### Finding the biaxial strain in the (001) plane that gives Al5InWO12 (P1) its desired effective electron mass

Calculations with PBEsol, performed in SIESTA 5.4.2, are used to locate the biaxial strain in the (001) plane at which Al5InWO12 (P1) has an effective electron mass of 2.884 mₑ, within 0.005 mₑ. Before these calculations, the structures were relaxed with a different method, PBE. Calculations are available only at the following settings: -0.5, 0, +0.5 and +1 %.

The search begins at 0 %, where the result is 2.819 mₑ.

The value falls short of the target. Since one point alone gives no direction, a further run follows at +1 %, yielding 2.882 mₑ.

With this result inside the tolerance, the search is complete after two runs.